### The biaxial strain in the (100) plane at which PbTiO3 (Amm2) reaches a desired volume per atom

To find where the volume per atom of PbTiO3 (Amm2) comes to 12.78 Å³, within 0.02 Å³, we vary the biaxial strain in the (100) plane and calculate each setting with MACE-MPA-0 in MACE 0.3.16. We can compute the crystal only at -3, -2, -1 and 0 %.

A first calculation at 0 % yields 13.11 Å³. The value so far is too high. Since stretching a crystal usually gives it more volume, the next run moves to -1 %, which gives 12.95 Å³. Fitting a straight line to the last two runs, we expect the target at about -2.1 %. The run at -2 %, the nearest setting, returns 12.79 Å³. This result lies close enough to the target of 12.78 Å³, and the search ends after three runs.